# Identifying a crystal with a prescribed net spin moment per atom among films that contain iron

The question considered here is which of 14 films that contain iron reaches a net spin moment per atom of 0.61 μB to within 0.06 μB. Calculations in Quantum ESPRESSO 7.5 with PBEsol address it, candidate by candidate.

The following table lists the density of states near the Fermi level of the candidates, taken from earlier calculations.

| candidate | crystal structure | film | DOS within 0.2 eV of the Fermi level (states/eV per atom) |
|---|---|---|---|
| Fe2Co5(100) | C2/m | 8.1 Å | 0.886 |
| NbZn2Fe(110) | P4/mmm | 7.7 Å | 0.654 |
| MnFeNi2(110) | Pmmm | 4.0 Å | 0.950 |
| Fe2O3(0001) | R-3c | 6.6 Å | 0.761 |
| MnFeNiPd(110) | P4mm | 7.6 Å | 0.752 |
| KFe2As2(101) | I4/mmm | 7.1 Å | 0.804 |
| Fe2Au(111) | – | 7 Å, Fe at the surface | 1.518 |
| GaFe2N(100) | P2_1 | 4.1 Å | 0.704 |
| Fe2Ni3Ru(110) | P4/mmm | 3.5 Å | 1.264 |
| MnFe6(100) | C2/m | 13.1 Å | 1.102 |
| FeCo2NiB2(110) | Fmm2 | 3.6 Å | 0.973 |
| FeCoB(110) | Fmmm | 3.5 Å | 0.808 |
| FePd(10-10) | NiAs type | 7.0 Å | 0.812 |
| SrFePdGe2(100) | I-4m2 | 4.2 Å | 0.841 |

The choice of candidates draws on earlier results for films that contain iron, which indicate that a higher density of states near the Fermi level mostly goes together with a larger net spin moment per atom. Starting with MnFeNiPd(110), the calculated net spin moment per atom is 1.94 μB. This value is too high, so a crystal with a lower density of states near the Fermi level is considered next: NbZn2Fe(110), whose density of states near the Fermi level is 0.654 states/eV per atom. It gives 0.63 μB. This crystal is therefore the one that was sought, and the search ends after two runs.